### Which shear strain between [1-100] and [11-20] gives Nb4AlC3 (P6_3/mmc) the mean nearest-neighbour distance we want

Take Nb4AlC3 (P6_3/mmc). Which shear strain between [1-100] and [11-20] gives it a mean nearest-neighbour distance of 2.270 Å, to within 0.001 Å? We'll find out by running PBE in Quantum ESPRESSO. Runs are possible at 0, +1.2, +2.4 and +3.6 %. That's the full list.

Start with 0 %. It comes out at 2.285 Å. The first run used the extreme setting. Its value came out too high. That leaves one direction. We try +1.2 % and get 2.279 Å. Still short of the target. We go further, to +2.4 %. There it's 2.274 Å. The straight line through the last two results reaches the target near +3.4 %. So next is +3.6 %, the closest we have. That gives 2.270 Å. That is within the tolerance. We stop here.